The volume per atom of In2AsP (Pm) should reach 27.727 Å³ within 0.040 Å³. The biaxial strain in the (001) plane is varied to find the point. Method: GFN1-xTB, program: tblite. The choice is limited to 0, +0.8, +1.6 and +2.4 %. Runs at other settings are not possible.

Run 1, at 0 %: 27.276 Å³. The result is too low. From physics, stretching a crystal usually gives it more volume. That points to +0.8 % as the next setting. +0.8 % gives 27.506 Å³.

Drawing a straight line through the two latest runs points to about +1.57 %. So the next run is at +1.6 %, which gives 27.741 Å³. The target was 27.727 Å³. This result is within the tolerance. No further runs are needed.

Below is the full list of runs, kept in the order they were made.

```
strain (%),volume per atom (Å³)
0,27.276
0.8,27.506
1.6,27.741
```